### Biaxial strain in the (001) plane as a control on the band gap of Zn2SeS (P-4m2)

Calculations with r2SCAN in VASP are used to determine the biaxial strain in the (001) plane at which Zn2SeS (P-4m2) has a band gap of 2.117 eV, to within 0.006 eV. It should be kept in mind that the calculations were restricted to 0, +0.75, +1.5 and +2.25 %.

At 0 %, the initial run returns 2.175 eV. A value that is too high at the very end of the range leaves only one direction open. The search accordingly moves to +0.75 %, where the result is 2.167 eV. The value approached the target but did not reach it. Moving on to +1.5 %, the result is 2.120 eV. With the result now inside the tolerance, the search ends. It required three runs in all.